Objective: find the share of Ge replaced by Ti at which the formation energy of GeO2 (P3_121) reaches −2.4094 eV/atom, within 0.0900 eV/atom. Method: PBEsol calculations in Quantum ESPRESSO. Runs are available only at the following settings: 0, 33.3, 66.7 and 100 %.

The search starts at 66.7 %, which gives −2.5810 eV/atom. With the value too low and no direction yet known, the next setting is 0 %. Result: −1.6811 eV/atom.

Since the target falls between the values at 0 % and 66.7 %, 33.3 % is chosen next. Result: −2.1332 eV/atom. The results for the adjacent settings 33.3 % and 66.7 % enclose −2.4094 eV/atom, yet each lies outside the tolerance. The closest result belongs to 66.7 % and amounts to −2.5810 eV/atom. Joining the two results by a straight line gives an estimate of about 54 % for the target.

The following table records each run described above, in the order performed.

| share replaced (%) | formation energy (eV/atom) |
|---|---|
| 66.7 | −2.5810 |
| 0 | −1.6811 |
| 33.3 | −2.1332 |